### Which of the crystals of space group Pmm2 has the wanted band gap?

Using r2SCAN in the unnamed plane-wave code, I calculate the band gap of one candidate at a time until one of 10 crystals of space group Pmm2 reaches 2.18 eV, within 0.09 eV. The following table lists the formation energy for every candidate, as known from earlier calculations.

```
candidate  formation energy (eV/atom)
ZnCd2Pd                         -0.23
Al2GaInN4                       -0.95
RbCeSeO                         -2.15
Al2GaInP4                       -0.59
LiZrNbAu                        -0.03
KLaTi2O6                        -3.35
Ni2SiGe                         -0.25
ZrTi2VSi4                       -0.46
Ba2TaBiO6                       -2.64
Zn3Ga2Ag3                        0.02
```

Within crystals of space group Pmm2, the earlier data show that a higher formation energy usually means a smaller band gap. This guides which crystal I look at next.

First I calculate LiZrNbAu, which gives 0.00 eV.

Too low, so the next candidate should have a lower formation energy. I pick Ba2TaBiO6, with -2.64 eV/atom, which gives 2.20 eV.

So this is the crystal the search was after, and I stop here.